Screening crystals of space group P-4m2 for a target density

Sought among 14 crystals of space group P-4m2: a density of 4.30 g/cm³, within 0.10 g/cm³. Candidates are calculated one at a time with LAK in VASP 6.6.1. Mean atomic mass, already known, for each candidate:

| candidate | mean atomic mass (u) |
|---|---|
| In2AsN | 80 |
| Si7Sn | 39 |
| Si7Ge8Sn | 56 |
| Si2GeC | 35 |
| GaAlP2 | 40 |
| GaAlAs2 | 62 |
| MoSiC2 | 37 |
| Si7C | 26 |
| GaInP2 | 62 |
| GaAlSb2 | 85 |
| GaInAs2 | 84 |
| NbAlO4 | 31 |
| Ta5NbSb2 | 155 |
| GaAlN2 | 31 |

The search is guided by earlier results for crystals of space group P-4m2: where the mean atomic mass is higher, the density is mostly higher as well. Starting with Si7C: density 2.46 g/cm³. Below the target, so a higher mean atomic mass is tried next. Si7Ge8Sn, at 56 u, gives 4.03 g/cm³. Since the result falls short, the next pick has a higher mean atomic mass: GaAlAs2 at 62 u, yielding 4.31 g/cm³. Match found after three runs: this crystal meets 4.30 g/cm³ within tolerance.